## Finding a crystal with a target maximum zone-centre phonon frequency without LO shift among crystals that contain tantalum

We have 17 crystals that contain tantalum and want one with a maximum zone-centre phonon frequency without LO shift of 320.17 cm⁻¹, give or take 20.00 cm⁻¹. Each candidate gets its own MACE-MPA-0 calculation in MACE. Each candidate's volume per atom comes from earlier calculations and appears in the table below.

```
candidate          volume per atom (Å³)
Hf2Ta3WC6 (Cm)                   11.444
TaCrN2 (R-3m)                     9.548
TaNbAl6 (Cmmm)                   15.333
KLaTaInO6 (P4mm)                 14.083
Sc2TaN3O (Immm)                  12.795
TaW5N6 (P3m1)                    11.916
TaSi2AsO8 (I-4m2)                10.890
Ta3NbSe10 (P4mm)                 40.366
Ta3NbSe10 (Cm)                   28.250
TaNbC2 (Pmm2)                    11.735
CsLiTa2O6 (R3m)                  13.764
TaW2N3 (P-62c)                   10.148
SrTaZnO4 (I4mm)                  14.487
TaP (NiAs type)                  15.302
SrTaRu2Si2 (P4mm)                19.779
TaCo8NiMo2 (Pmm2)                11.794
TaCr (Cmmm)                      14.999
```

In earlier results for crystals that contain tantalum, candidates whose volume per atom is larger mostly have a maximum zone-centre phonon frequency without LO shift that is lower. This guides which one the search tries. TaW5N6 goes first, with a maximum zone-centre phonon frequency without LO shift of 502.24 cm⁻¹. To bring the value down, we try SrTaRu2Si2, with a volume per atom of 19.779 Å³, which is larger. It returns 330.69 cm⁻¹. The result for SrTaRu2Si2, 330.69 cm⁻¹, meets the target, and the search ends after two runs.